Which of 13 crystals that contain germanium has a volume per atom of 20.853 Å³, within 0.700 Å³? The volume per atom is calculated with r2SCAN+D3(BJ) in the unnamed code, one candidate at a time.

The following table gives the mean atomic mass, which is known in advance for all candidates:

\begin{tabular}{lr}
\hline
candidate & mean atomic mass (u) \\
\hline
LiGeBO4 (I-4) & 22.1 \\
HfTiSi3Ge (C2) & 63.9 \\
Ge3N4 (P6\_3/m) & 39.1 \\
GeSe2 (I-42d) & 76.9 \\
Zr2SiGeO8 (I-4) & 34.3 \\
Ga2SiGeO7 (Cm) & 32.0 \\
Al3GaGeSb2Te (Cm) & 74.3 \\
Zn2SiGeAs4 (I-4) & 66.4 \\
TiGe2 (Immm) & 64.4 \\
BeCu2GeTeSe3 (P1) & 71.7 \\
Hf2SiGeO8 (I-4) & 48.8 \\
ZrHfTiGeO8 (P2) & 43.2 \\
ZrHf2GeO8 (R3m) & 54.1 \\
\hline
\end{tabular}

The choice is guided by earlier results for crystals that contain germanium, where a larger volume per atom is mostly found together with a higher mean atomic mass.

The search begins with Ge3N4, whose volume per atom is 12.241 Å³.

With the value below the target, HfTiSi3Ge is chosen for its higher mean atomic mass of 63.9 u. It yields 15.202 Å³.

Too low. A higher mean atomic mass is needed, so GeSe2 (76.9 u) is next, giving 27.030 Å³.

Drawing a straight line through the last two results gives a mean atomic mass of about 70.1 u. The closest remaining candidate is BeCu2GeTeSe3, at 71.7 u, which gives 21.151 Å³.

That is within the tolerance, so this crystal is the answer, found after four runs.